The band gap of crystals that contain aluminium and the search for a target value

Among 12 crystals that contain aluminium, we search for one with a band gap of 0.7 eV within 0.1 eV, calculating each candidate separately with LDA in PySCF 2.15.1. Before these calculations, the structures were relaxed with a different method, PBEsol.

Each candidate's mean atomic mass is known in advance and is given in the following table.

```
candidate,structure,mean atomic mass (u)
MgZnAl4O8,F-43m,23.26
Al2InAs3,P3m1,65.59
TaAlO4,P-4m2,45.32
Ca2AlSbO6,Fm-3m,32.49
AlIn3AsP3,P3m1,67.41
AlGa2N3,P6_3mc,34.74
Al2AsP,Pmn2_1,39.96
Al4As3N,P-43m,43.34
AlP,zinc blende,28.98
Al2CoIr,P4/mmm,76.28
AlGa2Sb3,P6_3mc,88.62
AlInP2,P-4m2,50.94
```

For crystals that contain aluminium, earlier results show that a higher mean atomic mass mostly goes with a smaller band gap, and the choice of candidates followed this trend. Starting with Ca2AlSbO6, the calculated band gap is 2.4 eV. The value lies above the target. The next candidate, AlInP2, has a higher mean atomic mass of 50.94 u and gives 1.5 eV. From a straight line through the last two results, the target should lie at a mean atomic mass of about 67.34 u. AlIn3AsP3, at 67.41 u, is the nearest of those left and gives 0.4 eV. A straight line through the last two results puts the target at a mean atomic mass of about 62.92 u. Of the remaining candidates, Al2InAs3 comes nearest (65.59 u), and it gives 0.7 eV. The search stopped here, since this crystal gives the required value within the tolerance.